Which of 12 crystals that contain indium has an effective hole mass of 0.192 mₑ within 0.030 mₑ? Candidates calculated in turn with r2SCAN+D3(BJ) using the unnamed code. Earlier calculations give the following minimum direct gap for the candidates.

| candidate | minimum direct gap (eV) |
|---|---|
| In3TeSeS (Cm) | 0.915 |
| GaInSe2 (R3m) | 0.908 |
| In2AsP (R3m) | 0.521 |
| NbInS4 (I-4) | 1.559 |
| ScInN2 (R-3m) | 3.111 |
| GaInTeSe (R3m) | 0.957 |
| InS (R-3m) | 1.180 |
| YSc2InN4 (I-4m2) | 1.162 |
| Ga3InS4 (P3m1) | 1.796 |
| ScZn3InO6 (R3m) | 1.867 |
| Al3Ga2InP6 (P31m) | 2.132 |
| InB5P3N3 (Amm2) | 0.659 |

Previous results for crystals that contain indium: larger minimum direct gap, mostly larger effective hole mass. Used to order the candidates.

InS first. Result 0.337 mₑ. Above target. The next candidate, GaInSe2, has a smaller minimum direct gap of 0.908 eV and returns 0.254 mₑ. A line through the last two points gives minimum direct gap near 0.705 eV. InB5P3N3, at 0.659 eV, is nearest. Result 0.188 mₑ. That meets the target of 0.192 mₑ, so this crystal is the one looked for. Stopped after three runs.